The search concerns InAu7O4 (C2/m) and asks which biaxial strain in the (100) plane brings its minimum direct gap to 0.608 eV, within 0.003 eV. The answer is obtained from LDA calculations in FLEUR. All calculations used structures that had previously been relaxed with PBE. Calculations are available only at 0, +1, +2 and +3 %.

A first calculation at 0 % yields 0.519 eV.

A value that is too low at the very edge of the range leaves only one direction open. Accordingly, +2 % is tried next, with a result of 0.598 eV.

Since the previous step went the right way but fell short, the next setting lies further on, at +3 %. It gives 0.615 eV.

Between the neighbouring settings +2 % and +3 % the result passes through 0.608 eV, but neither setting gives a value within the tolerance. The closest result, 0.615 eV, belongs to +3 %. A linear estimate places the target at about +2.6 %.